Target: a formation energy of −0.24 eV/atom, within 0.05 eV/atom, among 11 crystals of three elements. Calculations run one candidate at a time, with rVV10 in VASP 6.6.1.

The candidates, with mean nearest-neighbour distance as known from earlier calculations:

```
candidate,structure,mean nearest-neighbour distance (Å)
TiAl3N4,P-43m,1.93
PtMoTe4,P-6m2,2.78
AlBP2,P3m1,2.13
AlBN2,Amm2,1.56
Al4Ni3Pt,P4/mmm,2.54
GaAl3N4,P-43m,1.92
W2Te3Se,P-6m2,2.73
BiTeS2,C2,2.65
Al2Cd2Se5,P-3m1,2.54
CdAuSb3,I4mm,2.90
Pb2TeO,P-4m2,2.96
```

Guide for the choice: in earlier results for crystals of three elements, mean nearest-neighbour distance and formation energy mostly rise together, a larger mean nearest-neighbour distance with a higher formation energy.

First candidate: Al2Cd2Se5, with a formation energy of −0.65 eV/atom. To raise the result, the next crystal has a larger mean nearest-neighbour distance: CdAuSb3, at 2.90 Å. Its calculation gives 0.12 eV/atom. A straight line through the last two results puts the target at a mean nearest-neighbour distance of about 2.73 Å. Of those left, W2Te3Se comes nearest (2.73 Å) and gives −0.06 eV/atom. That is too high, so the next candidate should have a smaller mean nearest-neighbour distance: BiTeS2, with 2.65 Å, which gives −0.23 eV/atom. The search ends here, with this crystal as the answer.